**Search over pressure for a target maximum zone-centre phonon frequency without LO shift in LiMgAs (half-Heusler)**

Sought here is the pressure that gives LiMgAs (half-Heusler) a maximum zone-centre phonon frequency without LO shift of 329 cm⁻¹ within 6 cm⁻¹. The values come from PBEsol in GPAW 26.7.0. Runs are possible only at 0, 5, 10 and 20 GPa.

A first calculation at 20 GPa returns 450 cm⁻¹. With the first run at a limit of the range and its value too high, the remaining choices all lie on one side. The run at 5 GPa yields 365 cm⁻¹. A straight line through the last two runs reaches the target at about −1.4 GPa. The nearest available setting, 0 GPa, gives 326 cm⁻¹. The target of 329 cm⁻¹ is met within the tolerance, and the search is complete after three runs.